## Screening crystals of three elements for a target Debye temperature

This study searches among 13 crystals of three elements for one with a Debye temperature of 630.6 K, to within 20.0 K, calculating candidates one by one with MACE-MPA-0 in MACE. The volume per atom of each candidate is already known from earlier calculations and is listed in the table below.

```
candidate  structure  volume per atom (Å³)
ErCo4Si        P-6m2                 13.64
Zn3WN4          P2_1                 12.95
Hf2NiIr       P4/mmm                 16.95
Ni2Pd4Ge3       Amm2                 14.35
Zr2PC         P4/mmm                 15.87
SiSn2N4       spinel                 11.58
Y2Sc5N7         C2/m                 12.53
Sc4C3N         Pm-3m                 12.59
MgCu7O8           Pm                 11.67
PdPtGe2       Pmn2_1                 16.63
Ge5Se3S2        C2/m                 21.72
FeMoP2         P-3m1                 12.83
Hf3WO8          C222                 14.21
```

Earlier results for crystals of three elements show that those with a larger volume per atom mostly have a lower Debye temperature. This trend guides the choice of the next candidate.

The first candidate is FeMoP2, and its Debye temperature comes out as 544.5 K. To raise the value toward the target, we move to a smaller volume per atom with SiSn2N4, whose volume per atom is 11.58 Å³. Its result is 629.6 K. Its result matches the target of 630.6 K within the tolerance, so the search stops after two runs with this crystal.